# A search among cadmium-doped crystals for a chosen change in volume per atom

I searched 14 cadmium-doped crystals for a change in volume per atom of 0.573 %, allowing 0.100 %. The calculations were made with PET-OMat-S in UPET 0.3.1, one candidate after another. The table below lists the distance to the site's neighbours of each candidate, as known from earlier calculations.

```
candidate  crystal structure                      defect  mean distance to neighbours (Å)
Mg2ZnCu3                R-3m  Cd-doped, cell of 24 atoms                            2.601
Sc2GaInN4               R-3m  Cd-doped, cell of 32 atoms                            2.349
Al4Cu3                  C2/m  Cd-doped, cell of 35 atoms                            2.791
Cu3SbS4                I-42m  Cd-doped, cell of 32 atoms                            2.542
NaLi7O4                P-43m  Cd-doped, cell of 48 atoms                            2.383
SiC                   P6_3mc  Cd-doped, cell of 48 atoms                            2.174
TiAu                  P4/nmm  Cd-doped, cell of 32 atoms                            3.030
LiAg2                  P-3m1  Cd-doped, cell of 27 atoms                            2.889
ScZnGaO4                 R3m  Cd-doped, cell of 28 atoms                            2.314
Sc3GaO6                  R-3  Cd-doped, cell of 40 atoms                            2.284
CuAgS                   Pnma  Cd-doped, cell of 24 atoms                            2.576
MgSe             zinc blende  Cd-doped, cell of 54 atoms                            2.676
Ba2TaAlO6              Fm-3m  Cd-doped, cell of 40 atoms                            2.175
Cu3AsS4                P-43m  Cd-doped, cell of 32 atoms                            2.534
```

The search was guided by a trend seen in earlier results for cadmium-doped crystals, namely that a larger distance to the site's neighbours mostly comes with a smaller change in volume per atom.

The first candidate was Cd-doped NaLi7O4, for which the change in volume per atom came out as 1.554 %. That is too high, so I took a crystal with a larger distance to the site's neighbours next: Cd-doped Mg2ZnCu3, with a distance to the site's neighbours of 2.601 Å. It gave 2.362 %. The result for Cd-doped Mg2ZnCu3 moved away from the target, against the rule of thumb, so the distance to the site's neighbours is evidently not all that counts. I continued the search nonetheless. As the value was too high, I moved to Cd-doped TiAu, whose distance to the site's neighbours of 3.030 Å is larger. It gave 0.511 %. That result identifies the crystal I was looking for, and no further candidates were examined.